Adjustment of pressure for a prescribed volume per atom of H17C20N2ClO4 (P1)

Sought: the pressure that gives H17C20N2ClO4 (P1) a volume per atom of 8.9 Å³, within 0.1 Å³. All runs were made with rVV10 in the unnamed code. No settings other than 0, 1.5, 3 and 4.5 GPa were considered in the calculations.

First, a run at 0 GPa is performed, giving 9.7 Å³. The next run used 3 GPa, which gave 8.5 Å³. This setting was chosen on the side indicated by physics, since pressure lowers the volume per atom and the preceding value was too high.

The target is estimated at about 2.0 GPa by a straight line through the two latest runs. The nearest setting that can be used is 1.5 GPa, and it gives 8.9 Å³. With 8.9 Å³ at 1.5 GPa, the target is reached. The search required three runs.